## Finding the biaxial strain in the (010) plane at which Sn2SeS (Pmn2_1) reaches a chosen band gap

Using CP2K 2026.2 and LDA, we look for the biaxial strain in the (010) plane at which the calculated band gap of Sn2SeS (Pmn2_1) equals 0.683 eV, allowing a deviation of 0.040 eV. The structures entering these calculations come from an earlier relaxation with rev-vdW-DF2. The set of possible settings is fixed: runs can be made at -3, -1.5, 0, +1.5 and +3 %, but not at any other value.

We begin with a run at 0 %, which gives 0.515 eV.

The result falls short of the target. To find out which way to move, we need a second run, at +1.5 %, and this one gives 0.694 eV.

The result is within the accepted tolerance, so we can stop.